Which of these 12 crystals that contain aluminium has a volume per atom of 22.87 Å³, within 0.80 Å³? We calculate the volume per atom for one candidate at a time, using PET-MAD-S 1.6 in UPET.

Before we start, the table shows the known mean atomic mass of every candidate.

\begin{tabular}{lr}
\hline
candidate & mean atomic mass (u) \\
\hline
Al2Ga2Sb3As (Fmm2) & 79.2 \\
AlAgMo2O8 (P2) & 37.9 \\
Al2Ga3In3Sb8 (Cm) & 98.9 \\
Y2AlAs3 (P-6m2) & 71.6 \\
Ti4AlSnC2 (P-6m2) & 45.1 \\
Al5SbAs2P2 (P1) & 46.8 \\
Al2In5N7 (R-3m) & 51.9 \\
NaAlH4 (I4\_1/a) & 9.0 \\
Al3W (I4/mmm) & 66.2 \\
Al4Ag3 (Amm2) & 61.6 \\
AlGaIn4Sb4As2 (Cm) & 99.4 \\
AlGaBiSb (Pmm2) & 106.9 \\
\hline
\end{tabular}

Earlier results for crystals that contain aluminium show that those with a higher mean atomic mass mostly have a larger volume per atom. We use this to guide our choice. We start with Al3W. Its volume per atom comes out as 14.85 Å³. The value is below the target. We move to a higher mean atomic mass and pick Al2Ga3In3Sb8, with 98.9 u, which gives 31.30 Å³. A straight line through the last two results puts the target at a mean atomic mass of about 82.1 u. Of the crystals left, Al2Ga2Sb3As comes nearest, with 79.2 u, and it gives 27.51 Å³. Too high. So we look for a lower mean atomic mass and choose Y2AlAs3, at 71.6 u. Its result is 23.11 Å³. This crystal matches the target of 22.87 Å³, so we are done after four runs.